Search over biaxial strain in the (10-10) plane for a wanted density of AlGa (R-3m)

The biaxial strain in the (10-10) plane at which the density of AlGa (R-3m) reaches 4.549 g/cm³, within 0.010 g/cm³, was determined by calculations with MACE-MPA-0 in MACE. Runs can only be carried out at the following settings: -3, -1.5, 0, +1.5 and +3 %.

The first run, at 0 %, gave 4.636 g/cm³. It is known that stretching a crystal usually lowers its density. With the current value too high, the search was therefore moved to +1.5 %, where 4.582 g/cm³ was found. A linear estimate from the last two runs puts the target at about +2.4 %, so the nearest setting available, +3 %, was used next. It gave 4.527 g/cm³. The target of 4.549 g/cm³ could not be met within the tolerance. It falls between the results for +1.5 % and +3 %, two neighbouring settings, and of these +3 % is closer, with 4.527 g/cm³. Interpolating linearly between the two results places the target at about +2.4 %.